The goal is to find, among 16 films that contain niobium, one with a work function of 4.29 eV ± 0.05 eV. Each candidate is calculated with PBE in Quantum ESPRESSO 7.5.

Known values of mean nearest-neighbour distance from earlier calculations are collected here for all candidates.

| candidate | crystal structure | film | mean nearest-neighbour distance (Å) |
|---|---|---|---|
| Ti3NbN4(110) | P4/mmm | 8.6 Å | 2.07 |
| Nb2V3O10(001) | – | 7 Å, Nb at the surface | 1.90 |
| Ta2NbC3(010) | Immm | 6.7 Å | 2.16 |
| TaNb3(110) | Fm-3m | 9.4 Å | 2.77 |
| Ta2NbN3(10-10) | P-62m | 17.7 Å | 2.19 |
| Nb2Co3Ir3(111) | – | 9 Å, Co at the surface | 2.56 |
| YNbSi4(010) | Amm2 | 7.3 Å | 2.55 |
| TaNbCN(010) | Cm | 6.0 Å | 2.11 |
| NbN(11-20) | NiAs type | 10.4 Å | 2.13 |
| TaNb(010) | Cmme | 9.4 Å | 2.78 |
| Ta5NbC6(010) | C2/m | 4.8 Å | 2.18 |
| Nb3CN2(11-20) | P-6m2 | 9.0 Å | 2.15 |
| Ti3Nb(100) | I4/mmm | 6.0 Å | 2.73 |
| Nb5Fe2(001) | – | 12 Å, Fe at the surface | 2.72 |
| NbW2(010) | Fmmm | 6.8 Å | 2.74 |
| NbAl2Ru3(10-10) | P-3m1 | 3.8 Å | 2.53 |

Earlier results for films that contain niobium show that those with a larger mean nearest-neighbour distance mostly have a larger work function. This guides the choice of the next candidate. The search begins with Ta2NbC3(010), whose work function is 3.49 eV. Too low. The next candidate, Nb5Fe2(001), has a larger mean nearest-neighbour distance of 2.72 Å and gives 4.27 eV. This crystal meets the target of 4.29 eV within tolerance, so the search stops.